Among 13 crystals that contain hydrogen, we look for one whose mean nearest-neighbour distance is 1.7754 Å, allowing 0.0300 Å. Each candidate's mean nearest-neighbour distance is calculated in turn using PBE in VASP 6.6.1. Each candidate's mean atomic mass is known already. These values are listed below.

```json
[
  {"candidate": "CsRb3H2Br2", "structure": "I4/mmm", "mean atomic mass (u)": 68.89},
  {"candidate": "LiAgH3", "structure": "R3c", "mean atomic mass (u)": 23.57},
  {"candidate": "PtH", "structure": "rock salt", "mean atomic mass (u)": 98.04},
  {"candidate": "MgMoH2O5", "structure": "P-1", "mean atomic mass (u)": 22.47},
  {"candidate": "K2FeAgH6", "structure": "P4/mmm", "mean atomic mass (u)": 24.80},
  {"candidate": "MgTlH3", "structure": "cubic perovskite", "mean atomic mass (u)": 46.34},
  {"candidate": "ZrSnH4", "structure": "R-3m", "mean atomic mass (u)": 35.66},
  {"candidate": "KCuH2O2", "structure": "Amm2", "mean atomic mass (u)": 22.78},
  {"candidate": "CdHSCl", "structure": "P6_3mc", "mean atomic mass (u)": 45.23},
  {"candidate": "CaH2", "structure": "Pnma", "mean atomic mass (u)": 14.03},
  {"candidate": "V2H", "structure": "C2/m", "mean atomic mass (u)": 34.30},
  {"candidate": "KCuH3", "structure": "I4/mcm", "mean atomic mass (u)": 21.13},
  {"candidate": "NaAg3H4", "structure": "Pmmm", "mean atomic mass (u)": 43.83}
]
```

Within crystals that contain hydrogen, those with a higher mean atomic mass have in earlier results mostly shown a larger mean nearest-neighbour distance, so the mean atomic mass serves as a guide when choosing among the candidates.

The search starts with KCuH2O2, for which the result is 1.4074 Å.

As this falls short, the next choice is NaAg3H4, whose mean atomic mass of 43.83 u is higher, and its result is 2.1076 Å.

The linear estimate from the last two results is a mean atomic mass of roughly 33.84 u. Among those left, V2H, at 34.30 u, is nearest, and its calculation gives 1.7952 Å.

That is the answer: V2H, with a value of 1.7952 Å, meets the target of 1.7754 Å, found after three runs.